For Sc2Ge2O7 (C2/m), we want to find the pressure at which the volume per atom comes to 12.248 Å³, within 0.040 Å³. We answer this with calculations using HSE06 in VASP. To answer this, we work with a short list of settings: 0, 3, 6, 9 and 12 GPa. No other settings can be used for the runs.

We begin at 0 GPa. This first run gives 12.493 Å³. The value so far is too high. We know that pressure lowers the volume per atom, so the next setting should lie on the side this points to. We try 6 GPa, which gives 12.039 Å³. A linear estimate from the last two runs puts the target at about 3.2 GPa. The nearest setting we can use is 3 GPa, which gives 12.260 Å³. That result lies within the tolerance, and we can stop here. The search took three runs.